We search for the biaxial strain in its plane that brings the film height of Sb2Se3 (single layer) to 5.771 Å within 0.020 Å, using PBE in VASP. Runs are available at -2, -1, 0, +1 and +2 % and at no other setting.

The search begins at -1 %, which gives 5.984 Å. Since the value exceeds the target and one run gives no direction, we add a run at +1 %. It returns 5.782 Å. The result lies within the tolerance, which ends the search after two runs.